This section searches 12 films that contain germanium for a work function of 4.433 eV within 0.030 eV, calculating one candidate at a time with PBE in GPAW. Values of the mean nearest-neighbour distance are available for every candidate from prior calculations. They are given in the table.

| candidate | crystal structure | film | mean nearest-neighbour distance (Å) |
|---|---|---|---|
| NiPtSiGe(010) | Pmc2_1 | 18.0 Å | 2.37 |
| MoSiGe(001) | Cmcm | 11.6 Å | 2.58 |
| NaAlGe(100) | P4/nmm | 10.5 Å | 2.77 |
| Hf3Ge2(100) | P4/mbm | 7.2 Å | 2.72 |
| W2Si3Ge(110) | P4mm | 9.2 Å | 2.54 |
| RuGe(001) | P2_13 | 12.2 Å | 2.47 |
| Ni2Ge(001) | Pnma | 10.9 Å | 2.39 |
| SiGe4C3(11-20) | P3m1 | 6.7 Å | 1.94 |
| PdIrGe(100) | P4/nmm | 7.8 Å | 2.48 |
| NiPtGe(100) | I-4m2 | 5.8 Å | 2.41 |
| CoAuGe2(100) | Pmn2_1 | 7.3 Å | 2.39 |
| Ag3Ge2(0001) | – | 12 Å, Ge at the surface | 2.90 |

Earlier results for films that contain germanium show that those with a larger mean nearest-neighbour distance mostly have a smaller work function. This guides the choice of the next candidate.

1. Starting with PdIrGe(100), one obtains 4.859 eV.
2. The value lies above the target. Choosing a larger mean nearest-neighbour distance, the next candidate is NaAlGe(100) at 2.77 Å, giving 3.501 eV.
3. By a linear estimate, the target corresponds to a mean nearest-neighbour distance of about 2.57 Å. The candidate nearest to this, MoSiGe(001) at 2.58 Å, yields 4.216 eV.
4. A straight line through the last two results places the target at a mean nearest-neighbour distance of about 2.52 Å. Of the remaining candidates, W2Si3Ge(110) comes nearest (2.54 Å), and it gives 4.393 eV.

The search ends without a match. Judging by the results so far and by the rule that guided the search, the wanted crystal should have a mean nearest-neighbour distance between 2.48 Å and 2.54 Å, yet none of the untried candidates falls in that interval. The closest result was that of W2Si3Ge(110), at 4.393 eV.